### Matching a wanted formation energy within crystals that contain zirconium

The goal is a crystal with a formation energy of -1.7514 eV/atom. A deviation of up to 0.1000 eV/atom is accepted. There are 11 crystals that contain zirconium to choose from. We calculate them one by one with PBEsol in GPAW 26.7.0. The following table lists the mean nearest-neighbour distance of the candidates. All values come from earlier calculations.

```
candidate      structure  mean nearest-neighbour distance (Å)
Zr3MoN4            P-6m2                                2.216
ZrCu2PbSe4            Pm                                2.485
ZrTi2MoC4           C2/m                                2.163
Zr2Co2SbP            R3m                                2.437
ZrSnS4              Cmmm                                2.507
BaSrZrSnO6          Pmmm                                2.223
MgZrAs2             R-3m                                2.722
ZrCoP       half-Heusler                                2.442
ZrHfTiSiO8         I-4m2                                1.786
Zr6C5               C2/m                                2.256
BaSrZr2O6           Imm2                                2.190
```

Among crystals that contain zirconium, earlier results link a larger mean nearest-neighbour distance to a higher formation energy in most cases. This guides the search.

We start with ZrCu2PbSe4. The calculated formation energy is -0.6291 eV/atom. This is too high. So a crystal with a smaller mean nearest-neighbour distance is next: BaSrZrSnO6, with a mean nearest-neighbour distance of 2.223 Å. It gives -2.8482 eV/atom. The last two results define a straight line. It meets the target at a mean nearest-neighbour distance of about 2.352 Å. Zr2Co2SbP, at 2.437 Å, is nearest among those left. It yields -0.9133 eV/atom. The last two results suggest, on a straight line, a mean nearest-neighbour distance of about 2.344 Å. So Zr6C5 comes next, with 2.256 Å. It gives -0.9295 eV/atom. The search aimed at -1.7514 eV/atom. From the results and the guiding rule, the mean nearest-neighbour distance of the wanted crystal should fall between 2.223 Å and 2.256 Å. No untried candidate lies there. The value for Zr6C5, -0.9295 eV/atom, came closest. The search therefore ended without a result.